For CuBr (zinc blende), the share of Br replaced by Cl is sought at which the lattice parameter a equals 5.37 Å within a tolerance of 0.01 Å. The calculations are done with PET-OMAD-S in UPET. The settings for which runs can be made are limited to 0, 25, 50, 75 and 100 %. Values between or beyond these cannot be calculated.

Starting at 100 %, the calculation gives 5.29 Å.
The first run, at the extreme setting, gave a value that was too low, which leaves only one direction open. The run at 50 % comes next and yields 5.44 Å.
Drawing a straight line through the last two points puts the target near 73 %. The next run is therefore made at 75 %, the nearest available setting, and gives 5.36 Å.
This lies within the tolerance of the target value, and no further runs are needed.